Screening crystals of space group F-43m for a chosen density

I looked among 11 crystals of space group F-43m for a density of 3.8 g/cm³, within 0.3 g/cm³. The density was calculated for one candidate after another, with PBE in VASP 6.6.1.

The mean atomic mass of each candidate is already known and is listed below.

| candidate | mean atomic mass (u) |
|---|---|
| CuH5 | 11.4 |
| CdSb2O4 | 60.0 |
| SnTe5 | 126.1 |
| WGe5 | 91.2 |
| Ga5N | 60.4 |
| Ta5C | 152.8 |
| La5N | 118.1 |
| TaH4 | 37.0 |
| Si5Te | 44.7 |
| MgZnO4 | 25.6 |
| TlSnH3 | 65.2 |

Among crystals of space group F-43m, earlier results show that those with a higher mean atomic mass mostly have a higher density. I used this to guide the choice. I started with TlSnH3, which gives 6.6 g/cm³. Since the result is too high, the next candidate has a lower mean atomic mass. I chose MgZnO4 (25.6 u), which gives 4.2 g/cm³. A straight line through the last two results puts the target at a mean atomic mass of about 19.0 u. Of the remaining candidates, CuH5 comes closest (11.4 u), and it gives 4.0 g/cm³. I therefore take this crystal as the answer to the search, after three runs in total.